Our task is to find, among 13 crystals of space group R-3, a crystal whose band gap equals 0.837 eV within 0.200 eV. Calculations with LDA (VWN) in FLEUR MaX-R8.1 are carried out for one candidate at a time. All structures entered the calculations in the form obtained from an earlier relaxation with PBEsol. The table below gives the mean atomic mass of every candidate, which is known beforehand.

```
candidate  mean atomic mass (u)
CrIn6O12                     49
AlInO3                       38
LiTaO3                       47
Li2NbBiO6                    41
FeNi3S8                      41
ZnSnBr6                      83
CaSnO3                       41
La2GaInO6                    56
Li8HfO6                      22
In6TeO12                     53
AlFeBi2O6                    60
GaInF6                       37
LiNbO3                       30
```

Earlier results for crystals of space group R-3 show that those with a higher mean atomic mass mostly have a smaller band gap. This guides the choice of the next candidate.

For LiNbO3, the first candidate, the band gap is found to be 3.929 eV. The value lies above the target, which points to a crystal with a higher mean atomic mass. For La2GaInO6, with 56 u, the result is 3.284 eV. Too high a value calls for a higher mean atomic mass. The next candidate is ZnSnBr6, at 83 u, and it yields 0.751 eV. This meets the requirement, and the search is complete after three runs.